We want to find the pressure at which B2TeS2 (I4_1md) has a volume per atom of 15.510 Å³, within 0.040 Å³. The runs are done with PBEsol in GPAW. Keep in mind that calculations are available only at 0, 1.5, 3 and 4.5 GPa, so the answer has to be one of these settings.

A first run at 0 GPa gives 16.367 Å³. So far the result is too high. Recall that pressure lowers the volume per atom. Following that, we try 3 GPa next and obtain 15.757 Å³. Drawing a straight line through the last two results, we expect the target at about 4.2 GPa. The nearest setting we can use is 4.5 GPa, and it gives 15.491 Å³. The answer is 4.5 GPa: the result there, 15.491 Å³, meets the target. In total, three runs were needed.